Tuning the density of CsF (rock salt) by pressure

For CsF (rock salt), the density should reach 4.966 g/cm³, give or take 0.020 g/cm³. The setting varied is the pressure, and each run uses PBEsol in Quantum ESPRESSO 7.5. Runs are available only at the following settings: 0, 1, 2 and 3 GPa.

The first run, at 0 GPa, gives 4.804 g/cm³. Going to 2 GPa is the natural next step, because the value is too low and pressure raises the density. The run at 2 GPa gives 5.128 g/cm³.

A linear estimate from the last two runs points to about 1.0 GPa. The run is made at 1 GPa, the nearest available setting, and yields 4.977 g/cm³. That falls within the tolerance, which completes the search in three runs.